Using the unnamed code with LDA, we determine the biaxial strain in the (0001) plane at which the mean nearest-neighbour distance of SiGe3 (P3m1) comes to 2.4105 Å, allowing a tolerance of 0.0020 Å. Runs are limited to -1.5, -0.75, 0, +0.75 and +1.5 %, and no intermediate settings are available.

At 0 %, the starting point, the result is 2.3951 Å. So far the value is too low. It is known that stretching a crystal usually moves its atoms apart. The search therefore moves to +0.75 %, which gives 2.4046 Å. A straight line through the last two runs reaches the target at about +1.22 %. The nearest available setting is +1.5 %, which gives 2.4115 Å. This lies within the tolerance, and the search is complete after three runs in total.